The task is to find which of 17 crystals that contain gadolinium has a formation energy of -2.7503 eV/atom, within 0.1000 eV/atom. The formation energy is computed with MACE-MPA-0 in MACE 0.3.16, one candidate at a time.

For each candidate we already have the volume per atom from previous calculations, as listed here:

```
candidate           volume per atom (Å³)
LaGdGe2Sn2 (I-4m2)                 26.53
Gd4BiSbO4 (Pmmn)                   20.72
Gd2YSbC (P4/mmm)                   24.01
Gd2CuO4 (I4/mmm)                   13.02
GdGeSn (I-4m2)                     25.68
GdYN2 (P4/mmm)                     15.20
GdAl7Au3 (R-3c)                    18.26
Gd2O3 (Ia-3)                       15.98
GdZnPO (R-3m)                      17.12
GdTlHg (P6_3/mmc)                  26.23
Gd2SeO2 (I4/mmm)                   18.50
GdCdHg (P6_3/mmc)                  25.04
NaGdGa6 (P4/mmm)                   19.62
Gd3SbC (Pm-3m)                     24.31
GdSc2InO6 (P-3m1)                  12.45
GdGa2InO6 (Cm)                     13.00
GdAl3Ni (I4mm)                     18.17
```

Among crystals that contain gadolinium, a larger volume per atom has mostly gone with a higher formation energy in earlier results, and this guides which candidate to try next.

1. The calculation for GdYN2, our first candidate, returns -1.6906 eV/atom.
2. Since the value is too high, the next choice is GdSc2InO6, whose volume per atom of 12.45 Å³ is smaller. It yields -3.0365 eV/atom.
3. The last two results, joined by a straight line, indicate a volume per atom of about 13.03 Å³. The next candidate is therefore Gd2CuO4, whose volume per atom of 13.02 Å³ is closest, and the calculation gives -2.7782 eV/atom.

This crystal meets the target of -2.7503 eV/atom within the tolerance, so it is the one we were looking for, found after three runs.